For SiGe2C (Pmm2), the task is to find the pressure at which the mean nearest-neighbour distance comes to 2.0994 Å, give or take 0.0030 Å. The runs were done with PBEsol in GPAW. Keep in mind that we can only run the calculations at 0, 3, 6, 9 and 12 GPa, so the answer has to be one of those settings.

Starting at 6 GPa, the value is 2.1268 Å.

The current result is too high, and pressure usually brings the atoms closer together. Putting those two together, the next setting to try was 12 GPa. It gave 2.0992 Å.

That is close enough to 2.0994 Å, so no further runs were needed.